This section traces a search for the pressure at which the lattice parameter c of AlN (wurtzite) equals 4.99 Å, within 0.01 Å, based on PBE calculations performed in the unnamed code. Calculations are available only at the following settings: 0, 3, 6, 9 and 12 GPa.

Starting at 0 GPa, the result is 5.02 Å.

The current value is too high, and the physics offers a clear guide here: pressure usually shortens the lattice parameters. Following this, the search turns to 3 GPa, where the value is 4.99 Å.

This meets the target of 4.99 Å within the tolerance, which concludes the search after two runs.